This memo tracks a search: for YAlInN3 (P4mm), what pressure brings the lattice parameter a to 3.278 Å within 0.003 Å? Each run uses PBEsol in VASP. The settings available for runs are 0, 3, 6 and 12 GPa, and only those.

We start at 6 GPa and get 3.258 Å. So far the result is too low. We know that pressure usually shortens the lattice parameters, so that points to 3 GPa as the next setting. It gives 3.277 Å. That result is within the tolerance, which wraps up the search after two runs.